Which of 13 crystals of space group Pm-3m has a Young's modulus of 373 GPa within 8 GPa? Candidates are calculated one after the other with MACE-MPA-0 in MACE 0.3.16. Values of volume per atom for each candidate, from earlier calculations, are listed below.

```
candidate  volume per atom (Å³)
Ba3GeSe4                 34.179
Ti3InC                   15.111
VMn2Al                   12.323
Cd3PbS4                  22.325
Ba3GeS4                  30.930
Si3GeC4                   9.181
Cr3InN                   12.136
Na4Cl3F                  21.378
Ca3PbO                   23.620
ScCo3C                   10.897
MgNi3C                   11.070
Ba3GeO4                  19.926
Mg3CdO4                  10.954
```

The selection uses a trend from earlier results for crystals of space group Pm-3m: where the volume per atom is larger, the Young's modulus is mostly lower.

Ba3GeSe4 is calculated first and gives 57 GPa.

The result falls short of the target. The next candidate has a smaller volume per atom: Si3GeC4 (9.181 Å³), which gives 372 GPa.

This meets the target of 373 GPa, so the search ends with this crystal after two runs.